The task is to find the share of Nb replaced by Sb at which Nb2CN (P-6m2) has a lattice parameter c of 5.788 Å, within 0.020 Å. The runs use PET-OMat-S in UPET. The setting must be one of 0, 5.56, 12.5 and 25 %, as no other runs are possible.

To begin, 12.5 % is tried, giving 5.878 Å. Too high so far. A second run at 25 %, needed to see the direction, gives 6.234 Å.

Wrong direction: the value moved away from the target, so 5.56 % is tried on the other side and gives 5.830 Å. Right direction, too short a step: 0 % is tried next and gives 5.784 Å. The search therefore ends here, after four runs, with a result close enough to 5.788 Å.